# Selecting among crystals that contain indium by minimum direct gap

The aim is to find, among 11 crystals that contain indium, a crystal whose minimum direct gap comes to 3.0 eV within 0.1 eV. The minimum direct gap of one candidate at a time is calculated with GLLB-SC in GPAW. The calculations start from crystal structures that had previously been relaxed with PBE.

The table below gives the mean atomic mass of each candidate, which was already known before the search began.

<table>
<tr><th>candidate</th><th>structure</th><th>mean atomic mass (u)</th></tr>
<tr><td>ScInN2</td><td>P3m1</td><td>46.9</td></tr>
<tr><td>GaInS2</td><td>I222</td><td>62.2</td></tr>
<tr><td>InPS4</td><td>I-4</td><td>45.7</td></tr>
<tr><td>AlGa6InP8</td><td>Pm</td><td>50.5</td></tr>
<tr><td>In2O3</td><td>R3m</td><td>55.5</td></tr>
<tr><td>AlGaIn2N4</td><td>Fmm2</td><td>47.8</td></tr>
<tr><td>AlIn3N4</td><td>Pm</td><td>53.4</td></tr>
<tr><td>Sc2InN3</td><td>P-3m1</td><td>41.1</td></tr>
<tr><td>Sc2InN3</td><td>C2/m</td><td>41.1</td></tr>
<tr><td>LiInO2</td><td>I4_1/amd</td><td>38.4</td></tr>
<tr><td>AlGa2In3N6</td><td>Cm</td><td>49.6</td></tr>
</table>

Among crystals that contain indium, earlier results indicate that a higher mean atomic mass mostly goes with a smaller minimum direct gap, so the search was steered by the mean atomic mass of each candidate. The search starts with AlGa2In3N6, whose minimum direct gap comes out at 1.4 eV. That result is too low, so the next candidate is a crystal with a lower mean atomic mass: LiInO2, whose mean atomic mass is 38.4 u. It gives 4.2 eV. Being above the target, this calls for a higher mean atomic mass. The next candidate is therefore InPS4, whose mean atomic mass of 45.7 u leads to 4.1 eV. That result is too high, so the next candidate is a crystal with a higher mean atomic mass: AlGaIn2N4, whose mean atomic mass is 47.8 u. It gives 1.6 eV. According to a linear estimate based on the last two results, a mean atomic mass of about 46.6 u should meet the target. Of the remaining candidates, ScInN2 lies closest at 46.9 u, and the calculation returns 2.5 eV. For this search, the expected mean atomic mass lay between 45.7 u and 46.9 u, as indicated by the results so far and by the rule used to choose candidates. Since no untried candidate has a mean atomic mass in that window, the search was ended there. The closest value came from ScInN2, at 2.5 eV.